The aim is to find the share of In replaced by Al at which InSe (rock salt) has a volume per atom of 22.8 Å³, to within 0.3 Å³. Each run uses r2SCAN+SOC in the unnamed code. Runs can be performed at 0, 25, 50, 75 and 100 % and at no other settings.

Run one is made at 100 % and gives 20.2 Å³. A value too low at the extreme setting leaves settings on one side only. Of these, 50 % comes next. Its result is 22.9 Å³. The target was 22.8 Å³. This result is within the tolerance, so no further run is needed. Exactly 22.8 Å³ would correspond, by interpolation, to about 51.9 %.